This search uses PET-OMat-S in UPET to calculate the elastic constant C11 of 15 crystals of space group P-3m1 that contain copper, one at a time, until one comes to 272.8 GPa within 8.0 GPa. Earlier calculations already give the volume per atom of each candidate:

```
candidate,volume per atom (Å³)
InCu2Ag,16.584
NaCu4Se4,19.809
CuAu3Sn4,22.743
Ni3CuAu2Sn6,19.490
Cu2AuSn3,20.809
CoCu5Sn6,18.928
CuAuPd2Sn2,17.626
CoCu,11.322
Al3NiCu2,12.730
CuPdSn2,20.039
TiNb3Al2Cu6,14.477
Al6Co2CuIr3,13.060
CuAgSb2,22.163
Cu4AgS4,17.177
CuPd3Sn4,20.368
```

For crystals of space group P-3m1 that contain copper, earlier data suggest the volume per atom and the elastic constant C11 mostly move in opposite directions: a larger volume per atom usually means a lower elastic constant C11. This steers the search.

1. First up is CuPdSn2, which gives 102.7 GPa.
2. Too low, so the next pick has a smaller volume per atom. That is CoCu, at 11.322 Å³, and it comes out at 274.1 GPa.

That is a match, which ends the search after two runs.